At which biaxial strain in the (0001) plane does the mean nearest-neighbour distance of GaInAs2 (R-3m) come to 2.7585 Å? The answer is found by calculations with PBE in VASP. A deviation of up to 0.0020 Å is accepted. Only the settings -1.6, -0.8, 0, +0.8 and +1.6 % are available for runs.

The search starts at 0 %. The result is 2.7476 Å. The value so far is too low. Since stretching a crystal usually moves its atoms apart, the next setting is taken from the side this points to. That setting is +1.6 %. It gives 2.7622 Å.

One result at 0 % and one at +1.6 % lie on either side of the target. A run at +0.8 % falls between these settings. Its result is 2.7541 Å. The target of 2.7585 Å lies between the results for +0.8 % and +1.6 %. These two settings are neighbours in the available range. Neither result is within the tolerance. The closest is +1.6 %, with 2.7622 Å. A straight line between the two results reaches the target at about +1.23 %.